The task is to find which of 13 sheets that contain arsenic has an electron affinity of 3.64 eV, within 0.05 eV. The electron affinity is calculated for one candidate at a time, with PBEsol in GPAW 26.7.0.

The following table gives the band gap of every candidate, as found in earlier calculations.

\begin{tabular}{lr}
\hline
candidate & band gap (eV) \\
\hline
Sb2As2Te3S3 & 0.25 \\
BiAsN2F2 & 2.40 \\
Sb2AsPS8 & 0.74 \\
As2Se2S & 1.51 \\
In2SbAsTe3Se3 & 0.46 \\
CdAsO3 & 1.13 \\
GeAs & 1.45 \\
AsP & 0.54 \\
CdSnAs2S6 & 1.05 \\
Si3As2P & 1.39 \\
As2Te2Se & 0.88 \\
Sb2As2Te5S & 0.37 \\
Sb2AsPSe8 & 0.28 \\
\hline
\end{tabular}

To decide which candidate to try, we rely on earlier results for sheets that contain arsenic, in which those with a larger band gap mostly have a smaller electron affinity. CdSnAs2S6 is calculated first, and its electron affinity is 4.67 eV. The value is too high. A larger band gap should help, so we take BiAsN2F2, whose band gap is 2.40 eV, and obtain 3.61 eV. We have therefore found the crystal in question and can stop here.